To identify a crystal with a formation energy of 0.277 eV/atom (tolerance 0.030 eV/atom) among 10 crystals of space group P3m1 that contain carbon, candidates were calculated sequentially with LDA in GPAW 26.7.0. Values of volume per atom for each candidate, from earlier calculations, are listed below.

```
candidate   volume per atom (Å³)
TiSi7C8                    10.48
ZrSi3Ge2C2                 14.91
VWMoC                      12.49
ZrSi7C8                    10.80
Si3Ge5Pb3C                 23.28
Si5C                       16.29
ZrHfCN                     11.78
HfSi7C8                    10.79
Si2Ge2SnC                  17.48
GePb6C5                    19.57
```

The selection uses a trend from earlier results for crystals of space group P3m1 that contain carbon: where the volume per atom is larger, the formation energy is mostly higher.

First run: GePb6C5, with a formation energy of 1.328 eV/atom.

Since the value is above the target, VWMoC is chosen next for its smaller volume per atom of 12.49 Å³. It yields 0.181 eV/atom.

The result falls short of the target. The next candidate has a larger volume per atom: ZrSi3Ge2C2 (14.91 Å³), which gives 0.068 eV/atom.

For ZrSi3Ge2C2, the value shifted in the wrong direction. The volume per atom therefore does not determine the result alone, and further candidates are needed. Since the value is below the target, Si5C is chosen next for its larger volume per atom of 16.29 Å³. It yields 0.278 eV/atom.

This meets the target of 0.277 eV/atom, so the search ends with this crystal after four runs.